### Which of the crystals that contain arsenic comes closest to the wanted volume per atom

This page tracks a search through 11 crystals that contain arsenic for a volume per atom of 24.6 Å³ within 0.5 Å³, with each candidate calculated separately in UPET 0.3.1 at the PET-MAD-S 1.6 level.

Below, each candidate is shown with its mean atomic mass, known beforehand.

\begin{tabular}{lrr}
\hline
candidate & structure & mean atomic mass (u) \\
\hline
GaIn6As7 & R3m & 91.65 \\
In8Sb3As2P3 & P3m1 & 95.41 \\
Ba2SnAs2 & Cmc2\_1 & 108.64 \\
Al3GaIn2As6 & C2 & 69.15 \\
Cs2CuAsBr6 & P4/mmm & 88.37 \\
Al8Sb3As2P3 & P3m1 & 51.49 \\
Tl3AsSeS2 & Cm & 118.74 \\
Ag6AsPS6 & R3 & 67.53 \\
Al2AsN & Pmn2\_1 & 35.72 \\
Ga4Sb3As & P3m1 & 89.89 \\
Ga3InAs2N2 & Pm & 62.73 \\
\hline
\end{tabular}

To pick candidates, we rely on what earlier results for crystals that contain arsenic show: those with a higher mean atomic mass mostly also have a larger volume per atom. The first candidate is Ba2SnAs2, and its volume per atom comes out as 33.3 Å³. The target lies below this value. The next crystal should have a lower mean atomic mass, and Al3GaIn2As6, at 69.15 u, is chosen. Its result is 24.6 Å³. With this result the search is complete, as this crystal is the one we set out to find.